Calculations with PBE in Quantum ESPRESSO were used to establish the biaxial strain in the (0001) plane at which LiAlO2 (R-3m) attained a mean nearest-neighbour distance of 2.0028 Å, with a tolerance of 0.0020 Å. The grid of settings comprised -1, 0, +1 and +2 % only.

The first run, at 0 %, gave 1.9807 Å. The run so far had given a value that was too low. The next setting, +1 %, was taken on the side indicated because stretching a crystal usually moves its atoms apart. It yielded 1.9920 Å.

The straight line through the previous two runs crossed the target at about +2.0 %. At +2 %, the setting nearest to this, the value was 2.0034 Å. This agreed with the target of 2.0028 Å within the tolerance, and no more runs were needed after three runs.

For reference, the runs were collected in the table below, arranged in the sequence in which they were made.

| strain (%) | mean nearest-neighbour distance (Å) |
|---|---|
| 0 | 1.9807 |
| 1 | 1.9920 |
| 2 | 2.0034 |